Target: band gap of 1.33 eV, tolerance 0.20 eV. Candidates: 14 crystals that contain magnesium. Method: PBE+D3(BJ). Program: VASP. Calculations are made one candidate at a time. For guidance, the previously known mean atomic mass of each candidate is listed.

```
candidate	structure	mean atomic mass (u)
Mg4H2O5	P-3m1	16.29
Mg2BiBr	R3m	84.37
SrMgO2	P4/mmm	35.98
MgZnSn2O4	P4/nmm	48.89
Mg4Pb2I11Br	Pm	110.41
MgGeBr6	R3	72.04
MgSiO3	C2/c	20.08
CaMgPI	R3m	55.56
MgBe3O4	P3m1	14.42
Mg3Bi2S2Cl8	C2/m	55.91
Mg3BiSb	P3m1	80.73
KMgH3	cubic perovskite	13.29
Mg2SbTe2	P6_3/mmc	85.11
Mg2CdPb	F-43m	92.05
```

In earlier results for crystals that contain magnesium, crystals with a higher mean atomic mass mostly had a smaller band gap, and this is used to direct the search. The search begins with SrMgO2, which gives 1.84 eV. Above target. Selecting a higher mean atomic mass: MgZnSn2O4, mean atomic mass 48.89 u, result 1.37 eV. The result agrees with the target of 1.33 eV within the tolerance. This crystal is therefore the one sought, found after two runs.